**Biaxial strain in the (10-10) plane needed to reach a target density for SiGe (P6_3mc)**

At which biaxial strain in the (10-10) plane does the density of SiGe (P6_3mc) reach 3.933 g/cm³, within 0.004 g/cm³? Calculations with PET-MAD-S 1.6 in UPET 0.3.1 answer this. Sampling is restricted to -0.5, 0, +0.5 and +1 %, with nothing in between.

At 0 %, the first run gives 3.905 g/cm³. The value so far is too low. Since stretching a crystal usually lowers its density, the next run moves to −0.5 %, which gives 3.930 g/cm³. This falls within the tolerance, so the search for 3.933 g/cm³ ends with two runs.